In this example we ask which of 11 crystals with the half-Heusler structure has an elastic constant C11 of 80.95 GPa, within 7.00 GPa. The elastic constant C11 is calculated for one candidate at a time, using MACE-MPA-0 in MACE.

We start from earlier calculations, which provide the mean nearest-neighbour distance of each candidate. The following table summarizes them.

```json
[
  {"candidate": "NiSiGe", "mean nearest-neighbour distance (Å)": 2.435},
  {"candidate": "ScPdSn", "mean nearest-neighbour distance (Å)": 2.792},
  {"candidate": "LiInSn", "mean nearest-neighbour distance (Å)": 2.931},
  {"candidate": "KNaO", "mean nearest-neighbour distance (Å)": 2.651},
  {"candidate": "LiInSi", "mean nearest-neighbour distance (Å)": 2.708},
  {"candidate": "CoNiSi", "mean nearest-neighbour distance (Å)": 2.335},
  {"candidate": "ScNiP", "mean nearest-neighbour distance (Å)": 2.446},
  {"candidate": "TaFeSb", "mean nearest-neighbour distance (Å)": 2.557},
  {"candidate": "CePdSn", "mean nearest-neighbour distance (Å)": 2.932},
  {"candidate": "HfPtSi", "mean nearest-neighbour distance (Å)": 2.636},
  {"candidate": "YAuSn", "mean nearest-neighbour distance (Å)": 2.923}
]
```

It helps to know a trend seen in earlier results for crystals with the half-Heusler structure: a larger mean nearest-neighbour distance usually comes with a lower elastic constant C11. We rely on this trend when picking candidates.

For the first run we choose NiSiGe, and obtain 185.36 GPa.

We are above the target, so we look for a larger mean nearest-neighbour distance. The choice falls on KNaO, with 2.651 Å, which gives 73.98 GPa.

Since the value lies within the tolerance, this is the crystal we set out to find. In total the search required two runs.